Which thickness of a film with (001) faces brings the work function of ScSe (rock salt) to its target value

Using PBEsol in VASP, we searched for the thickness of a film with (001) faces that brings the work function of ScSe (rock salt) to 3.203 eV, with a tolerance of 0.010 eV. Our runs are restricted to 5.4, 10.8, 16.2 and 21.6 Å, which means any answer must come from among these points.

We began at 5.4 Å and obtained 3.423 eV. Since the first result was too high and had come from a setting at the edge of the range, every remaining candidate lay on a single side of it. The search moved to 10.8 Å, and this run gave 3.306 eV.

Because the last step was too short, we took the next one further in the same direction, to 21.6 Å, and obtained 3.204 eV. The result matches the target of 3.203 eV within the tolerance, and with three runs made the search was finished.